Which of 9 point defects in crystals that contain zinc has a maximum gap near the Fermi level of 1.1 eV, to within 0.1 eV? We calculate the maximum gap near the Fermi level for one candidate at a time, using PBEsol in GPAW.

From earlier calculations we already know the distance to the site's neighbours of each candidate:

| candidate | crystal structure | defect | mean distance to neighbours (Å) |
|---|---|---|---|
| ZnCdSi2P4 | I-4 | Hg-doped, cell of 40 atoms | 2.5102 |
| Zn3P2S8 | P-4n2 | Al-doped, cell of 26 atoms | 2.2792 |
| ZnCd5SeS5 | P2 | As-doped, cell of 24 atoms | 2.5736 |
| ZnSe | P6_3mc | Al-doped, cell of 36 atoms | 2.4304 |
| ZnTe | zinc blende | Bi-doped, cell of 32 atoms | 2.6320 |
| ZnSe2 | Pa-3 | As-doped, cell of 24 atoms | 2.4869 |
| ZnS | R3m | P-doped, −1% biaxial strain in the (111) plane, cell of 32 atoms | 2.2778 |
| Zn2TeSe | R3m | In-doped, cell of 28 atoms | 2.7352 |
| K4ZnAs2 | R-3m | Cd-doped, cell of 28 atoms | 2.4573 |

For point defects in crystals that contain zinc, earlier results suggest that the maximum gap near the Fermi level is mostly smaller where the distance to the site's neighbours is larger. This is our guide in choosing the next candidate.

We begin with Al-doped Zn3P2S8, which gives a maximum gap near the Fermi level of 1.9 eV. Too high. Following the rule of thumb, we move to a larger distance to the site's neighbours and try As-doped ZnSe2 (2.4869 Å), which gives 0.5 eV. If we draw a straight line through the last two results, the target falls at a distance to the site's neighbours of roughly 2.3979 Å. The closest remaining candidate is Al-doped ZnSe (2.4304 Å), which gives 1.1 eV. That is close enough to the target of 1.1 eV, so the search ends with this crystal.